# Workflow record: lattice parameter a of AgSbPCl (Amm2) controlled by pressure

The aim was to find the pressure at which the lattice parameter a of AgSbPCl (Amm2) reached 3.96 Å, within 0.01 Å. Calculations with PBE+D3(BJ) in VASP were used to answer this. The workflow allowed runs at 0, 1.5, 3 and 4.5 GPa and at no other settings.

At 0 GPa, the first run gave 3.98 Å. At this point the result was too high. It is known that pressure usually shortens the lattice parameters. The search therefore moved to 3 GPa, which gave 3.93 Å. The last two runs, joined by a straight line, pointed to about 1.2 GPa. At 1.5 GPa, the closest available setting, the result was 3.95 Å. This value was accepted as within the tolerance, which ended the search.